# Controlling the lattice parameter a of ZrNb4VN6 (P3m1) with the pressure: a worked exercise

The lattice parameter a of ZrNb4VN6 (P3m1) depends on the pressure. We look for the pressure at which it equals 3.051 Å, within 0.002 Å. All runs use PBEsol in Quantum ESPRESSO 7.5. Only the settings 0, 4, 8 and 12 GPa are available for the calculations.

Step 1: run at 0 GPa. The value is 3.088 Å. Physics helps here: pressure usually shortens the lattice parameters. The current value is too high. So we move to 8 GPa. Its result is 3.064 Å. From the last two points, a straight line predicts the target at roughly 12.3 GPa. We choose 12 GPa, which is closest. The result is 3.052 Å. The result agrees with the target 3.051 Å within the tolerance. We stop after three runs.